The question here is which of 11 crystals that contain lithium has a volume per atom of 12.7 Å³, to within 0.4 Å³. We calculate the volume per atom for one candidate at a time with PBE in VASP 6.6.1.

For every candidate, the mean atomic mass is known in advance and is listed below.

| candidate | mean atomic mass (u) |
|---|---|
| Li2AlO2 (Amm2) | 14.6 |
| LiO2 (fluorite) | 13.0 |
| LiBe4 (P-43m) | 8.6 |
| Li3P2 (R-3m) | 16.6 |
| LiCl (P2_1/c) | 21.2 |
| LiMo2 (Pmma) | 66.3 |
| Li3Ge2 (P-3m1) | 33.2 |
| LiAg3Cl3 (Pm) | 62.4 |
| Li2ZrO2 (P6/mmm) | 27.4 |
| CaLi3P (P6_3/mmc) | 18.4 |
| Li2O (P6_3/mmc) | 10.0 |

Among crystals that contain lithium, a higher mean atomic mass has mostly gone with a larger volume per atom in earlier results. We use this to choose the next candidate.

For Li3Ge2, the first candidate, the calculated volume per atom is 20.0 Å³. This is above the target, so we move to a crystal with a lower mean atomic mass, namely Li2O (10.0 u), which gives 12.5 Å³. This is the crystal in question, found after two runs.